Here the goal is a maximum zone-centre phonon frequency without LO shift of 274.77 cm⁻¹, to within 30.00 cm⁻¹, among 12 crystals that contain nitrogen. I did the calculations one by one with vdW-DF-C09 in SIESTA.

From earlier calculations I already had the mean nearest-neighbour distance of each candidate:

| candidate | structure | mean nearest-neighbour distance (Å) |
|---|---|---|
| InN | rock salt | 2.343 |
| GaN | wurtzite | 1.959 |
| ZnSiN2 | R3m | 1.788 |
| Zr3HfN4 | Cmmm | 2.261 |
| HfVN2 | Pmmn | 2.129 |
| InN | wurtzite | 2.179 |
| HfNF | half-Heusler | 2.223 |
| Ni2CN | P4/mmm | 2.013 |
| AlN | zinc blende | 1.904 |
| GaInN2 | P3m1 | 2.012 |
| B2AsN | P-6m2 | 1.769 |
| B2SbN | P-6m2 | 1.945 |

In earlier results for crystals that contain nitrogen, the ones with a larger mean nearest-neighbour distance mostly had a lower maximum zone-centre phonon frequency without LO shift, which is what I used here.

1. I started with InN (wurtzite), which gives 543.18 cm⁻¹.
2. Since the value is too high, the next choice is InN (rock salt), whose mean nearest-neighbour distance is larger at 2.343 Å. The result is 281.05 cm⁻¹.

So this crystal is the answer, after two runs.